## Searching crystals that contain germanium for a chosen band gap

Among 11 crystals that contain germanium, we looked for one with a band gap of 4.294 eV, allowing 0.200 eV, and evaluated the candidates one by one with HSE06 in VASP 6.6.1. We took structures that had already been relaxed with PBEsol. The table gives the known mean atomic mass of every candidate.

| candidate | mean atomic mass (u) |
|---|---|
| SiGeSn2 (P-4m2) | 84.5 |
| Zr3GeO8 (P2/m) | 39.5 |
| Si2GeN4 (I-42d) | 26.4 |
| Sc2GeTe2Se2 (Imm2) | 82.2 |
| HfTiGe2O6 (P4/mmm) | 46.8 |
| Ti4GeSnO12 (C222) | 31.9 |
| GeO2 (I4_1/amd) | 34.9 |
| HgGeSe (P2_1/m) | 117.4 |
| Zn2Cu4SiGeS8 (C2) | 46.4 |
| ZrTiGe2O6 (Pmm2) | 38.0 |
| Co4Si3Ge (R3) | 49.1 |

Earlier results for crystals that contain germanium show that those with a higher mean atomic mass mostly have a smaller band gap, which guides the choice among these candidates.

We started with ZrTiGe2O6, which gives 2.446 eV. The result is under the target, so the next choice was Si2GeN4, with its lower mean atomic mass of 26.4 u. It gives 4.750 eV. A linear estimate from the last two results points to a mean atomic mass of about 28.7 u. Among those left, Ti4GeSnO12 (31.9 u) is closest, with a result of 5.191 eV. With Ti4GeSnO12 the value moved the wrong way, so the mean atomic mass is not the only factor at work, and we carried on with the remaining candidates. Since the result is too high, we chose GeO2, whose mean atomic mass is higher at 34.9 u, and obtained 4.263 eV. This lies within the tolerance around the target of 4.294 eV, so this crystal is the one sought, found after four runs.